A mean nearest-neighbour distance of 2.297 Å, within 0.002 Å, was sought for YScIn2N4 (Cm) by varying the biaxial strain in the (100) plane. All runs were performed with r2SCAN in VASP. Only the values -2, -1, 0, +1 and +2 % can be sampled in the calculations.

Initially, a value of 2.304 Å was obtained at +1 %. Because stretching a crystal usually moves its atoms apart, a value that is too high indicates on which side the next setting should lie. Accordingly, 0 % was tried, with a result of 2.296 Å.

With this, the target was reached to within the tolerance after two runs in total. Interpolation between the runs places exactly 2.297 Å at about +0.13 %.